# Adjustment of biaxial strain in the (110) plane to obtain a given volume per atom in CaB6 (Pm-3m)

This section determines the biaxial strain in the (110) plane at which the volume per atom of CaB6 (Pm-3m) reaches 10.40 Å³, within 0.02 Å³. The question is answered by calculations with PBE in GPAW. Results can be obtained at 0, +0.8, +1.6 and +2.4 %, and at no other settings.

The starting point is +2.4 %, which gives 10.51 Å³. It is known that stretching a crystal usually gives it more volume. As the value at this stage is too high, the search proceeds to +1.6 %, which gives 10.40 Å³. The result is therefore close enough to the target of 10.40 Å³, and the search ends after two runs.